### Screening crystals of space group Pmmm that contain silicon for density of states near the Fermi level

This entry seeks, among 11 crystals of space group Pmmm that contain silicon, one with a density of states near the Fermi level of 0.49 states/eV per atom, within 0.01 states/eV per atom. The density of states near the Fermi level is calculated for one candidate at a time with LDA in SIESTA.

The mean atomic mass of each candidate is already known:

| candidate | mean atomic mass (u) |
|---|---|
| Pd3Pt3Si2 | 120.08 |
| Ti3NbSi4 | 43.61 |
| Ti3TaSi4 | 54.61 |
| Zr2SiGe | 70.79 |
| Ag3Pt3Si2 | 120.63 |
| Ta2SiGe | 115.65 |
| Ti3MoSi4 | 43.99 |
| ZrTi2PdSi4 | 50.71 |
| Ti2SiGe | 49.11 |
| Zn3Pt3Si2 | 104.69 |
| Ti3VSi4 | 38.36 |

Among crystals of space group Pmmm that contain silicon, a higher mean atomic mass has mostly gone with a lower density of states near the Fermi level in earlier results, and the search uses this to choose. The first candidate is ZrTi2PdSi4, with a density of states near the Fermi level of 0.63 states/eV per atom. With the result too high, Zn3Pt3Si2 is chosen for its higher mean atomic mass of 104.69 u. It returns 0.28 states/eV per atom. On a straight line through the previous two results, the target falls at a mean atomic mass of about 72.30 u. Next is Zr2SiGe (70.79 u), giving 0.43 states/eV per atom. From a linear estimate the target lies near a mean atomic mass of 57.23 u. Among the candidates left, Ti3TaSi4 at 54.61 u is closest. It returns 0.56 states/eV per atom. For a target of 0.49 states/eV per atom, the results and the search rule narrow the mean atomic mass to the range from 54.61 u to 70.79 u. No remaining candidate lies in that range. The nearest value found belongs to Zr2SiGe: 0.43 states/eV per atom.